## Identifying crystals that contain nitrogen with a target density

This study searches 12 crystals that contain nitrogen for a density of 5.032 g/cm³ within 0.400 g/cm³. Each candidate is evaluated in turn with r2SCAN as implemented in the unnamed code.

For each candidate, the mean atomic mass is available in advance and is shown below.

```
candidate   structure  mean atomic mass (u)
AlIn2N3        Cmc2_1                 49.77
TaNb2CN2        P-6m2                 67.80
TiSi2Ge3N8         Pm                 31.00
GeN2             Pa-3                 33.55
HfTaN2       P6_3/mmc                 96.86
Ti4C3N          Pm-3m                 30.19
Ta2VN3            R32                 75.81
CsN2           I4/mmm                 53.64
TiTa2Nb2N5     I4/mmm                 66.56
Ti2Ta2VN5       P-6m2                 57.86
Ta3W2N5          Amm2                 98.06
SiGe4SnN8         R3m                 39.24
```

Earlier results for crystals that contain nitrogen indicate that those with a higher mean atomic mass mostly also have a higher density, and this trend guides the choice of candidates.

We begin with GeN2, for which the density is 6.529 g/cm³. As this exceeds the target, a crystal with a lower mean atomic mass is chosen next: Ti4C3N, with 30.19 u, which gives 5.040 g/cm³. Agreement with 5.032 g/cm³ is achieved within the tolerance, identifying this crystal as the one sought.